# Finding the strain along [110] under uniaxial stress that gives ZnSe (zinc blende) the wanted minimum direct gap

For ZnSe (zinc blende), we look for the strain along [110] under uniaxial stress at which the minimum direct gap comes to 2.906 eV, allowing 0.005 eV either way. We use DD-RSH-CAM in VASP for each calculation. The crystal structures themselves come from an earlier relaxation with r2SCAN, a separate method. One practical point before we go on: calculations can be done only at 0, +0.75, +1.5 and +2.25 %.

We start at 0 % and get 2.981 eV.
Here is what we know so far: the first run used the end of the range, and its value is too high. The remaining settings all lie on one side of it. Trying +1.5 % next, we get 2.909 eV.
That is close enough to the target of 2.906 eV, so the search stops here after two runs.